The aim here is to find the share of Ge replaced by Si at which the heat capacity at 300 K of LiAlGe (half-Heusler) equals 21.45 J/(K·mol of atoms) to within 0.06 J/(K·mol of atoms). The calculations use PET-OMAD-S as implemented in UPET 0.3.1. Calculations are available only at 0, 25, 50, 75 and 100 %.

At 25 %, the starting point, the value is 22.08 J/(K·mol of atoms).
The value exceeds the target, but one run alone does not reveal the direction to go. A second run at 75 % gives 21.61 J/(K·mol of atoms).
From a linear estimate through the last two points, the target lies at about 92 %. The next run therefore uses 100 % and gives 21.33 J/(K·mol of atoms).
The search ends without a suitable setting. The target 21.45 J/(K·mol of atoms) lies between the results for the neighbouring settings 75 % and 100 %, but neither falls within the tolerance. The closest is 100 %, with 21.33 J/(K·mol of atoms), and a straight line between the two results reaches the target at about 89 %.

Every run mentioned above appears in the following table, ordered as the runs were carried out.

```
share replaced (%)  isobaric heat capacity at 300 K (J/(K·mol of atoms))
25                                                                 22.08
75                                                                 21.61
100                                                                21.33
```